Which biaxial strain in the (0001) plane gives WS2 (P6_3/mmc) a mean nearest-neighbour distance of 2.4259 Å within 0.0020 Å? Calculations with GFN1-xTB in tblite 0.8.0 answer this. No settings other than -1.5, 0, +1.5 and +3 % can be run.

A first calculation at -1.5 % returns 2.4079 Å.
The search moves to 0 %, because the value is too low and stretching a crystal usually moves its atoms apart. The result there is 2.4170 Å.
A straight line through the last two runs reaches the target at about +1.5 %. The nearest available setting is +1.5 %, which gives 2.4272 Å.
This meets the target within the tolerance, which ends the search.

Table of all runs in chronological order:

| strain (%) | mean nearest-neighbour distance (Å) |
|---|---|
| -1.5 | 2.4079 |
| 0 | 2.4170 |
| 1.5 | 2.4272 |